The question was at which biaxial strain in the (001) plane the band gap of SiGe3O8 (P2) would reach 4.708 eV, within 0.020 eV, and we answered it with GLLB-SC calculations in GPAW. Before any of this, the crystal structures had been relaxed with r2SCAN. Only the settings -1, -0.5, 0, +0.5 and +1 % are admissible for the calculations.

Our first try was at −1 %, which came out at 4.961 eV. That first run, at the outermost setting, gave a value that was too high. Nothing lay past it, so we went the other way to −0.5 %, and the result was 4.880 eV. From the last two runs, a linear estimate gave about +0.56 %. We could not run exactly there, so we took +0.5 % and got 4.716 eV. So +0.5 % did it, with 4.716 eV.